The task is to find, among 11 crystals that contain chlorine, one whose minimum direct gap is 1.769 eV to within 0.200 eV. Each candidate is calculated separately with PBEsol+D3 in GPAW 26.7.0. From earlier calculations we know the formation energy of each candidate. These values are collected below.

```
candidate          structure  formation energy (eV/atom)
Cs2CdPbCl6             Fm-3m                     −1.6744
KClF2                   R-3m                     −1.8009
CsCdCl3     cubic perovskite                     −1.6688
CsZnCl3     cubic perovskite                     −1.6410
LiSe2ClO2               Imm2                      0.1780
LiS2ClO2                Imm2                      0.0937
NaClF2                  R-3m                     −1.6186
CsSrCl3     cubic perovskite                     −2.4803
AlCl3                   C2/m                     −1.6906
RbClF2                  R-3m                     −1.8270
CuSbCl4                 P2/m                     −0.7367
```

Earlier results for crystals that contain chlorine show that those with a higher formation energy mostly have a smaller minimum direct gap. This guides the choice.

The first candidate is RbClF2, with a minimum direct gap of 3.554 eV.

The result is above the target. We therefore turn to a crystal with a higher formation energy, namely CuSbCl4 (−0.7367 eV/atom), and obtain 1.020 eV.

To bring the value up, we pick a crystal whose formation energy is lower: CsZnCl3, at −1.6410 eV/atom. The result is 1.679 eV.

No further crystals need to be checked, since this one is within the tolerance of the target.